Using PET-OMAD-S calculations in UPET 0.3.1, one crystal at a time, we look among 10 crystals that contain bromine for a longitudinal speed of sound of 2.099 km/s, within 0.050 km/s. Each candidate is listed below together with its mean atomic mass, which is known beforehand.

```
candidate	structure	mean atomic mass (u)
Cs2Au2Br3Cl3	Fmm2	101
Sr4IBr7	Cm	86
Zn6P3I2Br	P31m	68
Zn4Cd2Hg2P4BrCl3	Fmm2	75
Cs2Ag2Br3Cl3	Fmm2	83
Na4Br3Cl	Pm-3m	46
K4BrCl3	Pm-3m	43
Cs2Cu2Br3Cl3	Fmm2	74
Cu4I3Br	P-43m	89
Cs2CdPbBr6	P4/mmm	106
```

Earlier results for crystals that contain bromine show that mean atomic mass and longitudinal speed of sound mostly move in opposite directions, so that a higher mean atomic mass tends to go with a smaller value of longitudinal speed of sound. We use this to guide the choice among the candidates.

We start with Sr4IBr7, for which the calculation gives 2.348 km/s. The value lies above the target, so the next candidate should have a higher mean atomic mass. We take Cs2Au2Br3Cl3, with 101 u, and obtain 2.082 km/s. This is the crystal we were looking for, and it took two runs to find it.